Finding the thickness of a film with (11-20) faces that gives AlBPN (P3m1) a desired band gap

We ask at which thickness of a film with (11-20) faces the band gap of AlBPN (P3m1) reaches 1.850 eV, within 0.020 eV, and answer this with r2SCAN calculations in the unnamed code. Runs are available at 6.3, 7.9, 9.5 and 11.1 Å and at no other settings.

A first run at 7.9 Å returns 2.075 eV. The value lies above the target. With only one point we cannot tell the direction, so we tried 9.5 Å next and obtained 1.916 eV. Since the previous step had not gone far enough, we moved further in the same direction, to 11.1 Å, which gives 1.844 eV. This is close enough to 1.850 eV to satisfy the tolerance, and the search stops at this point.

The table below lists all of the runs described above, in the order in which they were carried out.

```
thickness (Å),band gap (eV)
7.9,2.075
9.5,1.916
11.1,1.844
```